The pressure is to be found at which BN (P6_3/mmc) has a band gap of 4.5 eV, within 0.1 eV. Calculations are done with HSE06@PBE in GPAW 26.7.0. The geometries used here come from an earlier relaxation with rev-vdW-DF2. Only the settings 0, 1, 2 and 4 GPa can be used for runs.

At 4 GPa, the first result is 4.3 eV.

The result from the first run, made at one end of the settings, is too low. The search is thus confined to one side, and 2 GPa follows. The value obtained is 4.5 eV.

This result lies within the tolerance, so no further runs are needed. Total: two runs.